**The band gap of crystals of space group I-4 and the search for a target value**

The aim is to find which of 10 crystals of space group I-4 has a band gap of 1.4 eV, within 0.1 eV. The band gap is calculated for one candidate at a time, with evGW0@r2SCAN in VASP. The geometries used here come from an earlier relaxation with r2SCAN. The mean atomic mass of each candidate is already known and listed below.

| candidate | mean atomic mass (u) |
|---|---|
| TlCu2BSe4 | 82.3 |
| GaCu2BSe4 | 65.4 |
| Al4SeC2S | 30.4 |
| Sc2AlGaN4 | 30.3 |
| InCu2BS4 | 47.6 |
| Cu2ZnSnS4 | 54.9 |
| InCu2BTe4 | 95.4 |
| InCu2BSe4 | 71.1 |
| CaMgAlAgS4 | 40.9 |
| AlCu2BSe4 | 60.1 |

Among crystals of space group I-4, a higher mean atomic mass mostly goes with a smaller band gap, as earlier results show. The search uses this to choose the next candidate.

The first calculation is for TlCu2BSe4. It yields a band gap of 0.5 eV. A result that is too low calls for a lower mean atomic mass. The candidate GaCu2BSe4 has 65.4 u. It yields 1.9 eV. A straight line through the last two points indicates a mean atomic mass of about 71.4 u, and InCu2BSe4, whose mean atomic mass of 71.1 u is the nearest among the rest, returns 1.4 eV. With this result, the target of 1.4 eV is met within the tolerance. The crystal sought has thus been found.